**Finding a crystal with a set mean nearest-neighbour distance among crystals of space group P6_3/mmc**

We searched 13 crystals of space group P6_3/mmc for a mean nearest-neighbour distance of 2.1960 Å within 0.0300 Å, running SevenNet-0 in SevenNet on one candidate at a time.

Below is the mean atomic mass of each candidate, which was known before the search.

| candidate | mean atomic mass (u) |
|---|---|
| SiO2 | 20.0 |
| Hf3Pt | 182.6 |
| TiAs | 61.4 |
| Ba3CaNb2O9 | 52.1 |
| Zn3Al | 55.8 |
| V2AlC | 35.2 |
| Co3Ru | 69.5 |
| YScO3 | 36.4 |
| TaW3C2 | 126.1 |
| LaCuSn | 107.1 |
| HfW3C2 | 125.7 |
| Fe2Mo | 69.2 |
| Zr2GaC | 66.0 |

The choice was guided by earlier results for crystals of space group P6_3/mmc: a higher mean atomic mass mostly went with a larger mean nearest-neighbour distance.

First, YScO3 was calculated and gave 2.1228 Å. This was too low, so the next candidate had a higher mean atomic mass: Ba3CaNb2O9, at 52.1 u. It gave 2.1860 Å. With this result the crystal was identified, and the search was complete.